One at a time, 11 crystals of space group I-4m2 are calculated with r2SCAN+D3(BJ) in GPAW until one has an effective hole mass of 0.29 mₑ, within 0.01 mₑ. The minimum direct gap of every candidate is already known from earlier calculations. The values are these.

```
candidate,minimum direct gap (eV)
AlGa2As3,1.47
AlGa2As2P,1.86
Ge2CO2,1.98
AlGa2P3,2.11
Al2GaAs2P,1.86
Al2GaSbAs2,1.51
Al2BAs2P,1.34
AlGa2Sb3,0.89
Al2GaP3,2.19
B3AsP2,1.24
Al2InAs2P,1.75
```

In earlier results for crystals of space group I-4m2, the effective hole mass was mostly larger where the minimum direct gap was larger. This rule, limited to crystals of space group I-4m2, informs the selection.

First candidate: Ge2CO2. It gives 0.65 mₑ.

Since the value is too high, AlGa2Sb3 is chosen for its smaller minimum direct gap of 0.89 eV. Its result is 0.15 mₑ.

On a linear estimate the target needs a minimum direct gap of about 1.20 eV. Among the remaining candidates, B3AsP2 is closest at 1.24 eV. Its result is 0.25 mₑ.

A straight line through the two latest results meets the target at a minimum direct gap of about 1.38 eV. Al2BAs2P (1.34 eV) is the nearest still untried, and it gives 0.28 mₑ.

That settles it: Al2BAs2P, with 0.28 mₑ, meets the target.